For TiO2 (I4_1/amd), the biaxial strain in the (001) plane that gives a volume per atom of 11.311 Å³, within 0.010 Å³, is sought here with PET-MAD-S 1.6+D3(BJ) in UPET. The accessible settings are limited to -2, -1, 0, +1 and +2 %, and no intermediate values can be run.

Starting at -2 %, the result is 11.138 Å³. Because stretching a crystal usually gives it more volume, a value that is too low indicates which side to search next. The choice is -1 %, giving 11.182 Å³. Using a straight line through the last two runs, the estimate is about +1.9 %. The nearest setting, +2 %, yields 11.388 Å³. From a linear estimate through the last two runs, the target lies near +0.9 %. The run at +1 %, the closest available, gives 11.307 Å³. Here the result falls within the tolerance, which concludes the search.